## Finding the biaxial strain in the (100) plane at which AlInCu2O4 (Imm2) reaches a target band gap

We determine at what biaxial strain in the (100) plane the band gap of AlInCu2O4 (Imm2) comes to 0.768 eV within a tolerance of 0.010 eV. The calculations are carried out with PBE in Quantum ESPRESSO. The setup permits computations at -1, -0.5, 0, +0.5 and +1 %, and no further settings are included in the series.

We begin at −1 %, where the calculation yields 0.966 eV.

With the first run placed at the outermost setting and its result above the target, every remaining candidate lies on one side. The next step is −0.5 %, and it gives 0.917 eV.

A straight line through the last two runs reaches the target at about +1.02 %. The nearest available setting is +1 %, and there the calculation gives 0.772 eV.

With this value inside the tolerance, the search is complete after three runs.